**Selecting from crystals of three elements by formation energy**

Target: a formation energy of −0.66 eV/atom ± 0.10 eV/atom, sought among 8 crystals of three elements. Each candidate is a separate PBE calculation in the unnamed plane-wave code. Previous calculations supply the mean nearest-neighbour distance of each candidate, shown in the table that follows.

| candidate | mean nearest-neighbour distance (Å) |
|---|---|
| VSn11O24 (Pmm2) | 2.0041 |
| HfSi5N8 (I-4) | 1.7675 |
| ZnSiP2 (Ama2) | 2.2700 |
| ZrHf3N2 (Cc) | 2.2404 |
| GeSb2Se4 (R-3m) | 2.7989 |
| ScPO4 (I4_1/amd) | 1.6589 |
| ScGaN2 (P-4m2) | 2.0273 |
| ZrHfO4 (I4_1md) | 2.1046 |

Earlier work on crystals of three elements suggests that their mean nearest-neighbour distances and formation energies mostly rise together, a larger mean nearest-neighbour distance going with a higher formation energy. That guided the selection here.

1. First candidate: ScPO4, −2.88 eV/atom.
2. With the result too low, the next choice is ZnSiP2, which has a larger mean nearest-neighbour distance (2.2700 Å). The calculation gives −0.27 eV/atom.
3. On a linear estimate the target corresponds to a mean nearest-neighbour distance of about 2.1787 Å. Among those left, ZrHf3N2 lies closest with 2.2404 Å. Its result is −1.21 eV/atom.

The search was closed at this point. Its rule, together with the values found so far, narrows the mean nearest-neighbour distance of the crystal sought to between 2.2404 Å and 2.2700 Å. None of the candidates still untried lies within that range, and the closest result remains ZnSiP2's, at −0.27 eV/atom.